**Search across point defects in crystals that contain zirconium for a given maximum gap near the Fermi level**

Which of the 12 point defects in crystals that contain zirconium has a maximum gap near the Fermi level of 0.416 eV, to within 0.100 eV? The maximum gap near the Fermi level is calculated for one candidate at a time with r2SCAN in VASP. Each candidate's change in volume per atom has already been calculated. The values are summarised in the table below.

| candidate | crystal structure | defect | change in volume (%) |
|---|---|---|---|
| ZrHfSi2O8 | P-4m2 | 6.25% N | 0.27 |
| LiZrAlPd | F-43m | Ta-doped, cell of 32 atoms | -0.66 |
| ZrO2 | P4_2/mnm | 12.5% F | 2.79 |
| ZrPdSn | half-Heusler | In-doped, cell of 24 atoms | 0.25 |
| Ba2ZrSnO6 | P4/mmm | La-doped, cell of 40 atoms | 3.81 |
| BaZrO3 | I4/mcm | 16.7% N | 2.02 |
| Zr3HfO8 | Pmm2 | Y-doped, cell of 24 atoms | 2.38 |
| ZrHf3Se8 | P-4m2 | 6.25% Cl | -1.44 |
| ZrSO | P4/nmm | Se-doped, cell of 24 atoms | 1.13 |
| BaSrZr2O6 | Imm2 | 16.7% F | 2.44 |
| MgZrTiO5 | Amm2 | 10% N | 1.50 |
| ZrBN2Cl | I-4m2 | O-doped, cell of 25 atoms | 1.03 |

Earlier results for point defects in crystals that contain zirconium show that those with a larger change in volume per atom mostly have a larger maximum gap near the Fermi level, and this guides the choice of the next candidate.

The calculation for ZrHfSi2O8 with 6.25% N, the first candidate, yields a maximum gap near the Fermi level of 1.548 eV. The result lies above the target. We therefore move to a smaller change in volume per atom and try Ta-doped LiZrAlPd (-0.66 %), which gives 0.983 eV. Since the value is too high, ZrHf3Se8 with 6.25% Cl is tried next because of its smaller change in volume per atom of -1.44 %. Its result is 0.381 eV. This is the crystal the search was looking for, so it ends here.